Tuning the volume per atom of GeO2 (rutile) by biaxial strain in the (001) plane

For GeO2 (rutile), the biaxial strain in the (001) plane that gives a volume per atom of 9.406 Å³, within 0.010 Å³, is sought with rigid-ion Morse calculations in LAMMPS 22 Jul 2025. The search is limited to runs at -1, -0.5, 0, +0.5 and +1 %.

At −1 %, the result is 9.278 Å³. The current value is too low. As stretching a crystal usually gives it more volume, the search steps to 0 % and obtains 9.404 Å³. This is within tolerance of the target, 9.406 Å³, and the search ends after two runs.